Among 13 crystals that contain sodium, we search for a density of 3.6 g/cm³, with a tolerance of 0.2 g/cm³. The density is calculated for one candidate after another, with PBE in VASP.

The mean atomic mass of each candidate is already known. It is listed below.

| candidate | structure | mean atomic mass (u) |
|---|---|---|
| Na4TiO3 | I4/mcm | 23.48 |
| NaB3Te | Pm-3m | 36.60 |
| NaCdI3 | cubic perovskite | 103.22 |
| K3NaTe2 | R-3m | 65.91 |
| NaSb2 | I4/mcm | 88.84 |
| Na2H3 | P4/mmm | 9.80 |
| NaF2 | P6/mmm | 20.33 |
| NaPr | rock salt | 81.95 |
| NaTiB4 | P6/mmm | 19.02 |
| NaI | zinc blende | 74.95 |
| Na2Sr | I4/mmm | 44.53 |
| NaYPb4 | P4/mmm | 156.78 |
| RbNa2 | P4/mmm | 43.82 |

I used a trend from earlier results for crystals that contain sodium. In these, a higher mean atomic mass mostly comes with a higher density. We start with NaCdI3. The result is 4.0 g/cm³. Since the result is too high, we look for a lower mean atomic mass. NaSb2 has 88.84 u. Its result is 5.2 g/cm³. For NaSb2, the result went the wrong way. The rule of thumb does not hold here. The mean atomic mass alone does not decide the result. The search goes on. Since the result is too high, we look for a lower mean atomic mass. NaB3Te has 36.60 u. Its result is 3.0 g/cm³. Fitting a straight line to the last two results, we expect the target at a mean atomic mass of about 50.85 u. The best match left is Na2Sr, with 44.53 u. This gives 1.7 g/cm³. With Na2Sr, we got further from the target. This does not fit the rule of thumb. The mean atomic mass is only part of the story. The search continues. Since the result is too low, we look for a higher mean atomic mass. NaPr has 81.95 u. Its result is 3.7 g/cm³. This is within the tolerance of the target. So this is the crystal we were looking for.